The aim is to identify which of 10 crystals that contain ruthenium has a longitudinal speed of sound of 5.0 km/s, within 0.1 km/s. The longitudinal speed of sound is calculated for one candidate at a time, using PET-OMat-S in UPET.

The volume per atom of each candidate is known from earlier calculations and is listed below.

```
candidate           volume per atom (Å³)
SrFeRu2O6 (Fm-3m)                 12.083
YRu3Sn2 (P6/mmm)                  19.665
Zr2RuC (P6_3/mmc)                 15.776
Ga2IrRu (P4/mmm)                  14.034
Ti2Al3PtRu4 (R3m)                 14.113
Ni3PdRu4Si4 (Pm)                  12.632
Ru3OsSb8 (C2/m)                   21.892
Ru3GaC (Pm-3m)                    12.982
NiRhRu2 (P3m1)                    13.239
Al5Ni2CuRu2 (P2/m)                12.895
```

Among crystals that contain ruthenium, a larger volume per atom has mostly been found together with a lower longitudinal speed of sound in earlier results, and the search is directed accordingly.

1. Ru3OsSb8 is taken as the first candidate. The calculated longitudinal speed of sound is 4.8 km/s.
2. Since the result falls short of the target, the next candidate should have a smaller volume per atom. YRu3Sn2, at 19.665 Å³, is selected and yields 4.9 km/s.

This crystal meets the criterion, and no further candidates need to be examined.